The aim was to find, among 10 crystals of four elements, one whose minimum direct gap is 4.0 eV to within 0.1 eV, calculating candidates one after another with GLLB-SC in GPAW. Before the calculations, the structures were relaxed with a different method, PBE. For each candidate the mean atomic mass was known beforehand, as the table shows.

```
candidate,mean atomic mass (u)
MgAlGaO4 (Imma),26.43
Al2GaInN4 (P3m1),36.82
ZrHfPb2O6 (P4/mmm),78.01
YScNb2O8 (P1),37.31
Al3Ga3AsP5 (P1),43.33
ZnCdHgS3 (Cm),79.09
MgHg2SeS2 (P3m1),94.76
GaIn2BiSe6 (R3),98.22
HfSi4GeN8 (I-4),33.97
BaTi2PbO6 (I4mm),53.63
```

Since crystals of four elements with a higher mean atomic mass have mostly shown a smaller minimum direct gap in earlier results, the candidates are chosen with this in mind. A first calculation for YScNb2O8 yields a minimum direct gap of 5.2 eV. The result exceeds the target, so the next choice was BaTi2PbO6, with its higher mean atomic mass of 53.63 u. It gives 4.0 eV. That is close enough to the target, 4.0 eV, and the search ends with this crystal after two runs.